We look for the strain along [100] under uniaxial stress that gives ZnSb (Pbca) a density of 6.29 g/cm³, to within 0.01 g/cm³, using r2SCAN in the unnamed plane-wave code. The setup allows runs at -2, -1, 0, +1 and +2 % and at no other settings.

The run at 0 % gives 6.36 g/cm³. So far the value is too high, and stretching a crystal usually lowers its density. This points to +1 % as the next setting. It gives 6.32 g/cm³. The linear estimate from the last two runs points to +1.8 %. We run at +2 %, the closest setting we have, and get 6.29 g/cm³. That is within the tolerance. The search takes three runs in total.